We looked for the share of Zn replaced by Mg at which Zn2SiSnO6 (R3) has an effective electron mass of 0.33 mₑ, to within 0.01 mₑ, using RPBE in SIESTA. Before these calculations, all structures had already been relaxed with PBEsol. Runs were only possible at 0, 25, 50, 75 and 100 %.

The first run, at 100 %, gave 0.38 mₑ.

After the first run at the end of the range gave too high a value, the only settings left were on one side of it. We ran 50 % next. The result was 0.30 mₑ.

From a linear estimate through the last two runs, the target lay at about 69 %. We ran the nearest available setting, 75 %, and got 0.34 mₑ.

It lay within the tolerance, and the search stopped there.